# Selection from crystals of three elements by effective hole mass

Which of 16 crystals of three elements has an effective hole mass of 0.5 mₑ, within 0.1 mₑ? We calculate the effective hole mass one candidate at a time with PBE in VASP 6.6.1.

The candidates and their minimum direct gap, as obtained in earlier calculations, are:

| candidate | structure | minimum direct gap (eV) |
|---|---|---|
| Al3Sb2As | Imm2 | 1.0 |
| Ta3NbO10 | Pmm2 | 2.5 |
| LiTlF4 | R-3m | 2.8 |
| Si3CO8 | C2 | 5.8 |
| ScInO3 | R-3c | 1.9 |
| AuSbS2 | C2/c | 1.5 |
| Sc2PbSe4 | Pnma | 1.3 |
| Al2SbP | R3m | 0.3 |
| NaBiO2 | C2/c | 1.2 |
| MgZnO2 | P-4m2 | 1.9 |
| Al4GaP5 | I-4 | 2.1 |
| NaCuTe | P4/nmm | 0.6 |
| SiGeO4 | Pmmm | 2.6 |
| ZnBeO2 | I-42d | 2.7 |
| Mg2PbSe3 | P-3m1 | 1.3 |
| Zn2GeO3 | P6_3mc | 1.0 |

Prior data on crystals of three elements link a larger minimum direct gap with a larger effective hole mass in most cases. This relation directs the search.

For ScInO3, the first candidate, the effective hole mass comes out as 0.8 mₑ. To lower the result, the search moves to a smaller minimum direct gap with AuSbS2 (1.5 eV), which gives 1.3 mₑ. AuSbS2 departs from the rule of thumb, as its result lies further from the target. Factors beyond minimum direct gap play a role. Since the value lies above the target, we choose NaCuTe, a crystal with a smaller minimum direct gap (0.6 eV). It returns 0.2 mₑ. The result falls short of the target. We turn to Al3Sb2As, whose minimum direct gap is larger at 1.0 eV, and obtain 0.2 mₑ. Since the value lies below the target, we choose Sc2PbSe4, a crystal with a larger minimum direct gap (1.3 eV). It returns 0.5 mₑ. This is the crystal sought, and the search ends after five runs.